The aim here is to find the share of I replaced by Br at which Cs4ZrHfI12 (R-3m) has a lattice parameter c of 39.312 Å to within 0.080 Å. We address this with PET-OMat-S+D3(BJ) in UPET. Runs are available at 0, 33.3, 41.7, 91.7 and 100 % and at no other settings.

Beginning at 91.7 %, we find 37.943 Å.
The result is below the target, but from one run the direction to take is unclear. A run at 100 % gives 37.695 Å.
A straight line through the last two runs reaches the target at about 45.9 %. The nearest available setting is 41.7 %, which gives 39.306 Å.
This is close enough to 39.312 Å to satisfy the tolerance, and the search stops at this point.